Progress on finding the pressure that gives BN (zinc blende) the wanted density

Using PW91 in VASP, we searched for the pressure that brings the density of BN (zinc blende) to 3.537 g/cm³, with a tolerance of 0.007 g/cm³. Only the settings 0, 4, 8, 12 and 16 GPa were available for runs, and no values between them have been computed.

Our starting point was 0 GPa, where the calculation gave 3.464 g/cm³.

Since pressure raises the density, and the value found so far was too low, the search shifted to 4 GPa, where the result was 3.500 g/cm³.

Drawing a straight line through the two most recent results puts the target near 8.1 GPa. We therefore chose 8 GPa, which is as close as the settings allow, and found 3.536 g/cm³.

That is close enough to the target of 3.537 g/cm³, and no further runs were needed.